# Picking one of the crystals that contain aluminium by its mean nearest-neighbour distance

This section searches 15 crystals that contain aluminium for one with a mean nearest-neighbour distance of 2.194 Å. A deviation of 0.040 Å is allowed. Each candidate is calculated separately with PBEsol in SIESTA. The table below shows the known mean atomic mass of each candidate.

```
candidate     structure  mean atomic mass (u)
Al5Ga3C2O8           P1                    28
CsAlO2            Fd-3m                    48
Al3Cu2Ag           P2/m                    53
ScAl3O6              Cm                    22
Al2GaInB2Sb6         C2                    83
AlGa3Sb4           P3m1                    90
CsZn2Al2         I4/mmm                    64
AlCuO2         P6_3/mmc                    31
AlIn2BAs4          Pmm2                    71
AlInSbP            P3m1                    74
Al2O3               R3m                    20
Al3SbAs2          I-4m2                    59
NbAl               Cmmm                    60
Al4As3N           P-43m                    43
LiAlO2         P4_12_12                    16
```

Among crystals that contain aluminium, a higher mean atomic mass mostly goes with a larger mean nearest-neighbour distance. This is known from earlier results. It helps us choose the next candidate.

For the first run, I chose NbAl. Its calculated mean nearest-neighbour distance is 2.803 Å. Since the value is too high, the search moves to a lower mean atomic mass. The next candidate is ScAl3O6, with 22 u. It gives 1.876 Å. A linear estimate from the last two results gives a mean atomic mass of about 35 u. The closest remaining candidate is AlCuO2, at 31 u. Its result is 1.872 Å. The result for AlCuO2 moved away from the target, against the rule of thumb. So the mean atomic mass is not all that counts. The search continues. Since the value is too low, the search moves to a higher mean atomic mass. The next candidate is CsAlO2, with 48 u. It gives 2.166 Å. The target is met by CsAlO2, with 2.166 Å. It took four runs to get there.